### Screening crystals that contain silicon for a target maximum zone-centre phonon frequency without LO shift

Goal: find one of 13 crystals that contain silicon with a maximum zone-centre phonon frequency without LO shift of 1082.4 cm⁻¹, within 20.0 cm⁻¹. Candidates are calculated one by one with PET-OMAD-S in UPET 0.3.1.

Each candidate's mean atomic mass is already known. It is listed below.

```
candidate   structure  mean atomic mass (u)
Hf2SiGe          Pmmm                   114
Si2GeO6            C2                    25
Pt2SiSn        Pmc2_1                   134
SiGe2Sn         P-4m2                    73
SiSnSe         P4/nmm                    75
PtW2Si3            Cm                   108
Si6Ge5Sn           Cm                    54
CdCu2SiSe4        I-4                    73
Ta2NbSi3C6       P3m1                    51
Ti3W3Si4         Amm2                    81
TaNbSi2C4        P3m1                    47
BaSiGe            R3m                    79
BaZn2Si2       I4/mmm                    65
```

The choice follows a trend seen in earlier results for crystals that contain silicon. When the mean atomic mass is higher, the maximum zone-centre phonon frequency without LO shift is mostly lower. The search begins with BaSiGe, which gives 290.8 cm⁻¹. This falls short. The next candidate, Si2GeO6, has a lower mean atomic mass of 25 u. Its result is 1087.1 cm⁻¹. This is the one that was looked for. The search stops after two runs.